**Finding the strain along [110] under uniaxial stress at which Ca3PbO (Pm-3m) reaches a target mean nearest-neighbour distance**

The task is to find the strain along [110] under uniaxial stress at which Ca3PbO (Pm-3m) has a mean nearest-neighbour distance of 2.6001 Å, to within 0.0007 Å. Calculations with PBEsol, performed in Quantum ESPRESSO, provide the answer. Each run must use one of the following settings: -1, 0, +1 and +2 %.

The first run, at 0 %, gives 2.5970 Å. It is known that stretching a crystal usually moves its atoms apart. With the present value too low, the search therefore continues with +1 %, and the result is 2.5985 Å. According to a straight line through the last two points, the target lies at roughly +2.1 %. At +2 %, the nearest available setting, the value is 2.6003 Å. With this value the target of 2.6001 Å is met within the tolerance, and the search is finished.